Selecting from crystals of three elements by minimum direct gap

This search aims to identify, among 15 crystals of three elements, one whose minimum direct gap equals 2.493 eV within 0.200 eV. The minimum direct gap of each candidate is computed individually with HSE06@PBE in GPAW. The crystal structures had been relaxed with PBE beforehand. The following table lists the candidates with their previously known mean atomic mass.

| candidate | structure | mean atomic mass (u) |
|---|---|---|
| KAuTe5 | Ibam | 124.87 |
| MgZrO3 | I4/mcm | 32.71 |
| SiGe3O8 | P3m1 | 31.16 |
| CsInI2 | P-3m1 | 125.38 |
| Al3InN4 | P3m1 | 31.47 |
| Al3BiO6 | R3 | 38.59 |
| LiAlO2 | R3m | 16.48 |
| MgZn2O3 | Pmm2 | 33.84 |
| Al3As2P | P3m1 | 43.63 |
| LiBeBi | P4/nmm | 74.98 |
| Al3InAs4 | P-43m | 61.93 |
| AlBO3 | R-3c | 17.16 |
| Li6Hf2Se7 | C2/c | 63.43 |
| Mg3Br4F2 | I4/mmm | 47.84 |
| ZrSO | P4/nmm | 46.43 |

Earlier results show a trend for crystals of three elements: those with a higher mean atomic mass mostly have a smaller minimum direct gap. Candidates are chosen with this in mind.

The search starts with Al3As2P, for which the calculation gives 2.741 eV. Because the result lies above the target, the choice falls on a crystal with a higher mean atomic mass, namely Mg3Br4F2 (47.84 u). The calculated value is 4.476 eV. The result for Mg3Br4F2 moved away from the target, contrary to the rule of thumb, which shows that the mean atomic mass is not the only factor. The search continues. Since the value exceeds the target, the next candidate should have a higher mean atomic mass. The calculation for LiBeBi, whose mean atomic mass is 74.98 u, gives 0.946 eV. A straight line through the last two results puts the target at a mean atomic mass of about 63.09 u. Of the remaining candidates, Li6Hf2Se7 comes closest (63.43 u), and it gives 2.519 eV. With this result inside the tolerance, the search identifies this crystal as the one sought.